The task: find the pressure at which AgBr (rock salt) has a minimum direct gap of 3.21 eV, give or take 0.01 eV. Each trial is a GFN1-xTB calculation run in tblite. The available settings are limited to 0, 1, 2 and 4 GPa.

We start at 0 GPa. The result is 3.08 eV. We began at one end of the range and got a value below the target. The search can only continue in one direction now. Trying 2 GPa gives 3.16 eV. A linear estimate from the last two runs puts the target at roughly 3.2 GPa. The nearest setting we can use is 4 GPa, which gives 3.23 eV. No setting meets the target. The neighbouring settings 2 GPa and 4 GPa give results on either side of 3.21 eV, yet both miss the tolerance. Of the two, 4 GPa comes closest with 3.23 eV. Drawing a straight line between them, we would expect the target at about 3.4 GPa.